What biaxial strain in the (10-10) plane brings WS2 (R3m) to the wanted band gap

We look for the biaxial strain in the (10-10) plane that brings the band gap of WS2 (R3m) to 0.97 eV, allowing a deviation of 0.01 eV. Each run uses PBE+D3(BJ) in VASP. We are restricted to runs at -2, -1, 0, +1 and +2 %.

Starting at 0 %, we obtain 0.92 eV.

The first result falls short of the target. A second point is needed to see the direction, so we calculate at +1 % and get 0.97 eV.

Since this value lies within the tolerance, no further run is needed.